Among 14 crystals that contain sulfur, I searched for one with a quasiparticle mass enhancement of 1.07, within 0.02. The calculations used PBEsol+DMFT in w2dynamics, one candidate per run. The crystal structures had been relaxed beforehand with PBEsol, a different method from the one used here. DMFT describes the paramagnet at 600 K. Earlier calculations give the maximum lasting d-shell moment of each candidate. Here they are:

| candidate | max. lasting moment of a d shell (μB) |
|---|---|
| BaNiS3 (P6_3/mmc) | 0.05 |
| Nb2S5 (C2/m) | 0.07 |
| HgPdS2 (P3m1) | 0.06 |
| Zr2HfVS8 (C222) | 1.06 |
| NbS (WC type) | 0.11 |
| Fe4Se3S3 (R32) | 0.51 |
| Fe2Se2S (C2) | 0.35 |
| ZnCuS2 (P-4m2) | 0.04 |
| MoCS (Cmc2_1) | 0.07 |
| ZnCu3S4 (P-43m) | 0.04 |
| NiS (rock salt) | 0.18 |
| Zr2HfNbS8 (C222) | 0.30 |
| Fe4SeS5 (C2) | 0.25 |
| VS2 (rutile) | 0.40 |

For crystals that contain sulfur, earlier results link the two properties. Those with a larger maximum lasting d-shell moment mostly have a larger quasiparticle mass enhancement. I picked candidates on that basis.

Fe2Se2S came first. Its quasiparticle mass enhancement is 1.43.

Too high, so I picked ZnCuS2, whose maximum lasting d-shell moment is smaller at 0.04 μB. Its result is 1.03.

The result is below the target. I moved to a crystal with a larger maximum lasting d-shell moment, MoCS with 0.07 μB. It comes out at 1.10.

That is too high. So the next candidate has a smaller maximum lasting d-shell moment: BaNiS3, at 0.05 μB. It gives 1.05.

That matches the target of 1.07. The search ends with this crystal, after four runs.